We calculate the formation energy of 12 crystals that contain zinc with BLYP+D3 in SIESTA 5.4.2, one candidate at a time, until one comes within 0.070 eV/atom of −0.375 eV/atom.

The table below lists the volume per atom of each candidate, taken from earlier calculations.

```
candidate         volume per atom (Å³)
Mg3ZnS2O2 (Cmmm)                  14.4
ZnPbTeSe (Pmm2)                   29.8
ZnSe (wurtzite)                   23.4
Mg3ZnSO3 (Amm2)                   11.8
MgZnSe2 (Pca2_1)                  24.8
Mg3ZnO4 (Cmmm)                     9.6
CaZn2CdO4 (Amm2)                  15.4
MgZn5S6 (P3m1)                    20.6
MgZnSe2 (Pmc2_1)                  24.8
ZnCdCl4 (C2/m)                    23.1
Cu2ZnSnSe4 (I-4)                  23.5
ZnCd2Te3 (Cm)                     33.8
```

The search draws on a trend seen in earlier results for crystals that contain zinc: a larger volume per atom mostly comes with a higher formation energy. First up is ZnSe. The calculation gives a formation energy of −0.735 eV/atom. Below target. Going to a larger volume per atom, we calculate MgZnSe2 (Pca2_1) (24.8 Å³) and get −1.147 eV/atom. This did not go as the rule of thumb suggested: MgZnSe2 (Pca2_1) took us further from the target, so there is more to it than the volume per atom. We need to go up, so we try ZnCd2Te3, whose volume per atom of 33.8 Å³ is larger. The calculation gives −0.418 eV/atom. The result lies within the tolerance, which makes this crystal the answer.